What strain along [100] under uniaxial stress gives CsPbIBr2 (Amm2) the mean nearest-neighbour distance we are after

The question is simple: for which strain along [100] under uniaxial stress does the mean nearest-neighbour distance of CsPbIBr2 (Amm2) come to 3.137 Å, within a margin of 0.001 Å? Calculations with PBEsol in VASP supply the answer. The calculations can only be run at a fixed set of settings, however: -1.5, 0, +1.5 and +3 %.

The first run, at 0 %, gives 3.134 Å.

At this point the value is too low. It is well established that stretching a crystal usually moves its atoms apart, so +1.5 % is the sensible next step. It gives 3.137 Å.

That is within the tolerance, so the search stops here.